I wanted to know at which pressure the isotopically pure lattice thermal conductivity at 300 K of SiO2 (P3_121) reaches 13 W/(m K), within 1 W/(m K). I answered this with calculations using PET-OMAD-S in UPET 0.3.1. I can only run the calculation at the following settings: 0, 2, 4 and 8 GPa.

A first calculation at 0 GPa gives 6 W/(m K). My first run used a setting at one end of the range, and its value came out too low. That leaves only the settings on one side, so I ran 2 GPa next. It gives 8 W/(m K). The linear estimate from the last two runs is about 7.0 GPa. I used 8 GPa, the nearest setting available, and it gives 13 W/(m K). With this result the search is finished, after three runs in total.